# Strain along [110] under uniaxial stress needed to reach a target transverse strain in AlAgSe2 (I-42d)

The task is to find the strain along [110] under uniaxial stress at which AlAgSe2 (I-42d) has a transverse strain of 0.29 %, to within 0.06 %. The calculations use PET-OMat-S in UPET. For this question, results exist at -1.6, -0.8, +0.8 and +1.6 % only.

Run one is made at −1.6 %. It gives 0.57 %. The value so far is too high. Since a crystal that is stretched in one direction usually shrinks across it, the next setting to try is −0.8 %, which gives 0.30 %. The value is within the tolerance, which completes the search after two runs.